**Finding the pressure that gives Ba3Ti2TaO9 (P4/mmm) a chosen lattice parameter a**

The aim is to find the pressure that brings the lattice parameter a of Ba3Ti2TaO9 (P4/mmm) to 3.973 Å, to within 0.003 Å. Calculations use PBEsol in VASP 6.6.1. We can run at 0, 3, 6 and 9 GPa only.

The first run, at 0 GPa, gives 4.011 Å.

The value so far is too high. Since pressure usually shortens the lattice parameters, the next run uses 6 GPa, which gives 3.972 Å.

This lies within the tolerance of the target, so the search ends after two runs.

An interpolation between runs gives about 5.85 GPa for exactly 3.973 Å.